### Selecting from tantalum-doped crystals that contain nitrogen by substitution energy

For 12 tantalum-doped crystals that contain nitrogen, the question is which one has a substitution energy of -1.92 eV, give or take 0.10 eV. The substitution energy of each candidate is calculated in turn with MACE-MPA-0 in MACE 0.3.16.

Each candidate's distance to the site's neighbours comes from earlier calculations and is shown in the following table.

| candidate | crystal structure | defect | mean distance to neighbours (Å) |
|---|---|---|---|
| Nb4N3 | I4/mmm | Ta-doped, cell of 35 atoms | 2.1525 |
| ZrHfN2 | P-6m2 | Ta-doped, cell of 36 atoms | 2.2459 |
| ZrHf2Ti2N5 | R3m | Ta-doped, cell of 40 atoms | 2.2309 |
| Hf2Nb3WN6 | P3m1 | Ta-doped, cell of 48 atoms | 2.1696 |
| ZrWN2 | P-6m2 | Ta-doped, cell of 32 atoms | 2.1880 |
| ScN | rock salt | Ta-doped, cell of 32 atoms | 2.1678 |
| InN | wurtzite | Ta-doped, cell of 36 atoms | 1.9856 |
| W4MoN5 | P-6m2 | Ta-doped, cell of 40 atoms | 2.2086 |
| Zr3CN2 | P-3m1 | Ta-doped, cell of 24 atoms | 2.2258 |
| W2MoN3 | P-6m2 | Ta-doped, cell of 24 atoms | 2.2070 |
| HfN | rock salt | Ta-doped, cell of 32 atoms | 2.2839 |
| ZrTi2N3 | P-3m1 | Ta-doped, cell of 24 atoms | 2.2083 |

Earlier results for tantalum-doped crystals that contain nitrogen show that those with a larger distance to the site's neighbours mostly have a higher substitution energy. This guides the choice of candidates.

1. For Ta-doped Hf2Nb3WN6, the first candidate, the result is -2.39 eV.
2. Since the value is below the target, a candidate with a larger distance to the site's neighbours is chosen: Ta-doped ZrWN2, at 2.1880 Å. Its result is -1.88 eV.

Here the search is complete. This is the crystal that matches -1.92 eV.